Calculations with HSE03 in VASP 6.6.1 are used to find the biaxial strain in the (001) plane at which CdCu2SnO4 (C2/m) has a minimum direct gap of 1.78 eV, to within 0.01 eV. Structures relaxed previously with PBEsol were used for these calculations. No settings other than -2, -1, 0 and +1 % were considered in the runs.

The search is started at 0 %, which gives 1.60 eV. This is too low, and the direction of the required change is not known from one run, so a second run is made at +1 %. It gives 1.50 eV.

From the last two runs, a straight line suggests about -1.8 %. The closest setting available is -2 %, which yields 1.78 eV. The target is thus met within the tolerance after three runs.

All runs described above are listed below in the order in which they were made.

| strain (%) | minimum direct gap (eV) |
|---|---|
| 0 | 1.60 |
| 1 | 1.50 |
| -2 | 1.78 |